CaF2 (fluorite): which strain along [001] under uniaxial stress gives a band gap of 9.30 eV, to within 0.01 eV? Calculations with HSE06@PBE in GPAW 26.7.0 should answer this. Structures were relaxed beforehand with PBEsol. Possible settings for the runs: 0, +1, +2 and +3 % only.

Run 1, at 0 %, gives 9.48 eV. An end setting was used first and its value is too high. Only one side is left to search, and +2 % comes next, with 9.37 eV. Drawing a straight line through the last two points puts the target near +3.3 %. The closest setting on offer is +3 %. Result: 9.30 eV. This is close enough to 9.30 eV, so the search ends here, after three runs.